We search for the biaxial strain in the (010) plane that brings the band gap of MgZnSeS (Pmm2) to 3.564 eV, allowing 0.020 eV, using GLLB-SC in GPAW 26.7.0. All crystals entered the calculations in structures previously relaxed with PBEsol. Calculations can be done at 0, +0.8, +1.6 and +2.4 % only, which sets the resolution of the answer.

We start at 0 % and obtain 3.752 eV. Run one was made at the edge of the available settings. Its value was too high, which leaves settings on one side only. Setting +0.8 % comes next and gives 3.716 eV.

The last step went the right way but not far enough, so we continue to +1.6 %. It gives 3.567 eV. The result is close enough to 3.564 eV, and no further runs are needed.